For HfSi4Ge4C (R3m), the pressure giving a lattice parameter c of 53.366 Å, within 0.005 Å, is located through AM05 calculations in SIESTA. Calculations can be set up at 0, 2.5, 5 and 7.5 GPa and at no other settings.

The search begins at 5 GPa, with a result of 53.354 Å. This is too low, and one run does not show which direction raises it. A second run at 7.5 GPa gives 53.367 Å. This meets the target: 7.5 GPa gives 53.367 Å, after two runs.